## Choosing the strain along [110] under uniaxial stress that gives InCdTeSe (P4/mmm) a wanted density

The question is at which strain along [110] under uniaxial stress the density of InCdTeSe (P4/mmm) reaches 6.94 g/cm³, within 0.01 g/cm³. Calculations with PBEsol in GPAW answer it. The available settings are limited to 0, +1.5, +3 and +4.5 %.

The first run is at 0 %. It gives 7.06 g/cm³. The current value is too high. From physics, stretching a crystal usually lowers its density. The search therefore moves to +3 %. This run gives 6.94 g/cm³. The result lies within the tolerance. The search took two runs in total.